At which biaxial strain in the (001) plane does the strain normal to the plane of CeO2 (fluorite) reach 0.86 %, within 0.09 %? This is determined here through r2SCAN calculations in VASP 6.6.1. The runs were restricted to -1.5, -0.75, +0.75 and +1.5 %, and no other settings can be evaluated.

The first run, at +1.5 %, gives -0.85 %. At this stage the result is too low. It is known that a crystal that is stretched in a plane usually gets thinner across it. The search therefore moves to +0.75 %, where the value is -0.43 %. A linear estimate from the last two results places the target near -1.55 %. At -1.5 %, the closest setting available, the value is 0.91 %. With this result inside the tolerance, the search stops.